# Screening crystals of space group I-42d by formation energy

We search 9 crystals of space group I-42d for one with a formation energy of -0.3804 eV/atom, within 0.0300 eV/atom. Each candidate is calculated in turn with PBE+D3(BJ) in VASP 6.6.1.

From earlier calculations, the candidates have the following volumes per atom.

```
candidate  volume per atom (Å³)
AlCuO2                   11.011
CdSnSb2                  34.609
SiS2                     21.184
SnS2                     26.457
AlCuS2                   18.099
AlCuTe2                  26.942
SiSe2                    24.949
AlCuSe2                  21.407
GeS2                     22.896
```

In earlier results for crystals of space group I-42d, a larger volume per atom usually came with a higher formation energy. The search makes use of this.

The search begins with AlCuTe2. Its calculated formation energy is -0.2507 eV/atom. Since the value is too high, we move to SiSe2, which has a smaller volume per atom (24.949 Å³). The result is -0.3970 eV/atom. So this is the crystal that matches the target of -0.3804 eV/atom, and the search ends.